### Searching among crystals of space group Pm that contain selenium for a chosen bulk modulus

One at a time, 13 crystals of space group Pm that contain selenium are examined with Stillinger-Weber in LAMMPS 22 Jul 2025 to find a crystal whose bulk modulus comes to 74.67 GPa, within 1.00 GPa.

For each candidate, the volume per atom is already known from previous calculations:

```
candidate       volume per atom (Å³)
Cd5Te3SeS                      30.71
Zn2Hg2Te3Se                    29.53
Zn8Cd2Te3Se4S3                 24.53
Zn7CdTe4Se2S2                  25.42
Zn4TeSe2S                      23.57
ZnCd3Te2SeS                    28.51
ZnHg3Se2S2                     25.22
Zn8Te3Se2S3                    23.92
Zn2Cd2SeS3                     22.89
Zn2CdHgSeS3                    22.96
Zn4Cd4TeSe3S4                  24.43
Zn2TeSe                        25.60
Zn2Cd2Se3S                     24.43
```

The choice of candidates is guided by a trend seen in earlier results for crystals of space group Pm that contain selenium, in which a larger volume per atom is mostly accompanied by a lower bulk modulus. For Zn7CdTe4Se2S2, the first crystal examined, the result is 78.28 GPa. With the value above the target, Zn2TeSe is chosen for its larger volume per atom of 25.60 Å³. Its result is 74.75 GPa. With this value close to 74.67 GPa, the search has found its crystal after two runs.